## Adjustment of biaxial strain in the (001) plane to set the band gap of SnO2 (rutile)

The aim was to find the biaxial strain in the (001) plane at which the band gap of SnO2 (rutile) reached 0.910 eV, within 0.007 eV. This was answered with PBEsol calculations in FLEUR. Runs were possible only at the following settings: -1.5, -1, -0.5 and 0 %.

At −0.5 %, the first run gave 0.949 eV. The result exceeded the target, but a single run gave no direction. A second run at 0 % gave 0.906 eV. This was close enough to 0.910 eV, and the search was closed after two runs. Interpolated between the runs, exactly 0.910 eV would have been reached at about −0.047 %.